# Selecting from crystals that contain silver by c-axis phonon-limited electron mobility at 300 K

Using r2SCAN in VASP, we calculate the c-axis phonon-limited electron mobility at 300 K of one candidate after another from 10 crystals that contain silver until one comes within 20.0 cm²/(V s) of 194.2 cm²/(V s). Mobilities combine HSE06 bands (VASP) with GGA electron–phonon couplings (Quantum ESPRESSO).

Each candidate's band gap, known from earlier work of this kind, is given in the table that follows.

```
candidate          band gap (eV)
AlAgSe2 (P-4m2)            1.305
SrAg2Se2 (P-3m1)           0.973
SrAg2S2 (P-3m1)            1.237
YAgS2 (P3m1)               2.504
AlAgS2 (P-4m2)             2.089
YAgSe2 (P3m1)              2.133
YAgTe2 (P3m1)              1.383
AlAgS2 (R-3m)              2.140
AlAgO2 (P6_3/mmc)          1.910
AlAgTe2 (P-4m2)            1.056
```

Within crystals that contain silver, earlier calculations suggest that a larger band gap usually comes with a lower c-axis phonon-limited electron mobility at 300 K. That tendency guides which candidate is tried next.

Starting with SrAg2Se2, we obtain a c-axis phonon-limited electron mobility at 300 K of 338.5 cm²/(V s).

That is too high, so the next candidate is a crystal with a larger band gap: AlAgSe2, whose band gap is 1.305 eV. It gives 616.8 cm²/(V s).

The result for AlAgSe2 runs against the expected tendency and moves away from the target. Other things besides band gap must play a part, so the search continues. As the result lies above the target, the next choice is AlAgO2, with a larger band gap of 1.910 eV. It gives 179.4 cm²/(V s).

Since this agrees with 194.2 cm²/(V s), the crystal sought has been found, after three runs.